Here we have 13 crystals that contain nickel, and we want the one whose transverse speed of sound is 2.97 km/s, within 0.07 km/s. We'll compute transverse speed of sound candidate by candidate with MACE-MPA-0 in MACE 0.3.16.

What we do know up front is the mean atomic mass of every candidate:

```
candidate,mean atomic mass (u)
Al4NiRu (R-3m),44.6
NiPdSiGe (Pmm2),66.5
Co3Ni2Pd (P3m1),66.8
MnFe7Ni5Ir (P4mm),66.5
FeNiS4 (P2/m),40.5
FeCoNi2B4 (Pm),34.4
Mg3Ni3P4 (P-43m),37.3
NiPtGe (Amm2),108.8
NiCu2Pt (C2/m),95.2
YCo3Ni2 (Cmmm),63.8
NiW (P4/mmm),121.3
CoNiIrSi6 (I4mm),53.2
CoNiPd (P-6m2),74.7
```

So to pick the next candidate, we lean on what earlier results show for crystals that contain nickel: those with a higher mean atomic mass mostly have a lower transverse speed of sound. Our first calculation is for YCo3Ni2, and it gives 2.80 km/s. Too low. Next is CoNiIrSi6, whose mean atomic mass is lower at 53.2 u, and it gives 2.77 km/s. So CoNiIrSi6 took us further from the target, even though mean atomic mass said otherwise. Mean atomic mass is only a rough guide, and the search continues. Since the result is below the target, we pick Al4NiRu with its lower mean atomic mass of 44.6 u. That gives 3.01 km/s. This one meets the target of 2.97 km/s within the tolerance, which makes it the crystal we were after.